The task is to identify which of 10 films that contain germanium has an ionisation energy of 7.398 eV within 0.100 eV. Candidates are calculated one after another with rev-vdW-DF2, using VASP. Prior to these calculations, all structures had been relaxed with PBE. The band gap of each candidate, known from earlier calculations, is listed in the following table.

```
candidate        crystal structure                     film  band gap (eV)
Mg2GeSe3(11-20)              P-3m1                    3.9 Å          2.050
Mg2TiGeO6(0001)                  –   9 Å, Ge at the surface          3.383
GeO2(001)                        –    9 Å, O at the surface          0.473
SiGe2Sn(11-20)                 R3m          4.2 Å, H-capped          1.714
Ge2PbTe3(11-20)                  –  13 Å, Pb at the surface          0.447
SiGe4Sn(11-20)                P3m1          6.2 Å, H-capped          1.075
SiGeO4(010)                   Cmmm                    9.3 Å          1.854
GeSn(110)              zinc blende          8.8 Å, H-capped          0.487
Ge3N4(0001)                 P6_3/m                    7.8 Å          0.625
GeTe(11-20)                      –  13 Å, Ge at the surface          0.649
```

For films that contain germanium, a larger band gap has been found in earlier results to go mostly with a higher ionisation energy, and the selection was guided accordingly.

For GeSn(110), the first candidate, the ionisation energy is calculated to be 4.684 eV. This result is too low, so a crystal with a larger band gap is taken next: Mg2GeSe3(11-20), with a band gap of 2.050 eV. It gives 5.814 eV. Since the value is too low, the search moves to a larger band gap. For Mg2TiGeO6(0001), with 3.383 eV, 7.468 eV is obtained. This is within the tolerance of the target, 7.398 eV, and this crystal is therefore identified as the one sought. The search ended after three runs.